Selecting among crystals that contain zirconium by formation energy

Among 16 crystals that contain zirconium, one is sought whose formation energy is -0.9728 eV/atom, within 0.1000 eV/atom. Each candidate is calculated in turn, using PBE in VASP 6.6.1. Earlier calculations give the mean nearest-neighbour distance for every candidate. They are listed below.

| candidate | structure | mean nearest-neighbour distance (Å) |
|---|---|---|
| Ba3Zr2TaO9 | P4/mmm | 2.26 |
| ZrSi5N8 | Pm | 1.76 |
| Zr2TiC3 | Immm | 2.27 |
| Zr3HfNi7Ge6 | R-3m | 2.55 |
| Y2Zr3Hf2Ti | Fmm2 | 3.12 |
| ZrHf3S8 | Pmm2 | 2.53 |
| Ba3Zr2HfO9 | P-3m1 | 2.28 |
| Sr2ZrNbO6 | P4/mmm | 2.21 |
| Y2ZrHf2Ti3 | Fmm2 | 2.99 |
| KZrAuS3 | Cmcm | 2.61 |
| ZrTiGe2 | Pmn2_1 | 2.66 |
| Zr3HfSe8 | Amm2 | 2.69 |
| Sr3ZrSn2O9 | Cmmm | 2.22 |
| ZrHfTiNbO8 | P2 | 2.01 |
| KZr2BiO6 | Pmm2 | 2.16 |
| ZrTaCoSi2 | I-4m2 | 2.51 |

Earlier work on crystals that contain zirconium gives a rule. A larger mean nearest-neighbour distance mostly means a higher formation energy. The search follows this rule.

The first calculation is for Y2Zr3Hf2Ti. Its formation energy is 0.1098 eV/atom. Since this is too high, Zr3HfSe8 is chosen next. Its mean nearest-neighbour distance, 2.69 Å, is smaller. It gives -1.0686 eV/atom. This crystal is the one sought. The search took two runs.